**Looking through crystals that contain fluorine for a suitable density**

This part looks for a crystal among 14 crystals that contain fluorine whose density is 4.15 g/cm³, with a tolerance of 0.30 g/cm³. Candidates are calculated one after the other with LDA, using SIESTA.

For every candidate, the mean atomic mass is already available, as shown below.

```
candidate             mean atomic mass (u)
HgF2 (fluorite)                         80
AlPbS2F (P4/mmm)                        63
SrF2 (fluorite)                         42
Ba3In2O5F2 (I4/mmm)                     63
CsBrF (I4/mmm)                          77
BaClF (half-Heusler)                    64
SrCdAsF (P4/nmm)                        73
Ca4Cl5F3 (P-43m)                        33
Ag2F (CdI2 type)                        78
AlF3 (ReO3 type)                        21
Mg2SnF6 (P-62m)                         31
SrF2 (Pnma)                             42
Sn2IF3 (Cmcm)                           70
NbBi2SbF2 (P-6m2)                      112
```

Earlier results for crystals that contain fluorine show that those with a higher mean atomic mass mostly also have a higher density. This was used to guide the choice of candidates.

The first candidate is NbBi2SbF2, and its density comes out as 9.38 g/cm³.

Since the result is above the target, a crystal with a lower mean atomic mass is chosen next. This is AlPbS2F, whose mean atomic mass is 63 u, and it gives 6.20 g/cm³.

A straight line through the two latest results points to a mean atomic mass near 31 u. The remaining candidate closest to this is Mg2SnF6 (31 u). The calculation yields 3.96 g/cm³.

Since this lies within the tolerance, this crystal is the one being searched for.